For Zr3HfC4 (Pm-3m), the strain along [111] under uniaxial stress yielding a volume per atom of 13.09 Å³ to within 0.02 Å³ is sought. r2SCAN calculations with VASP are used for this purpose. Calculations were restricted to -2, -1, 0, +1 and +2 %.

The first run, at -1 %, gives 12.85 Å³. The current value was too low. Given that stretching a crystal usually gives it more volume, a run at +1 % was carried out, and 13.00 Å³ was found. The target is estimated at roughly +2.2 % by a straight line through the last two points. The calculation is performed at the nearest available setting, +2 %, giving 13.08 Å³. With this value, the target of 13.09 Å³ is reached within the tolerance after three runs, and the search was stopped.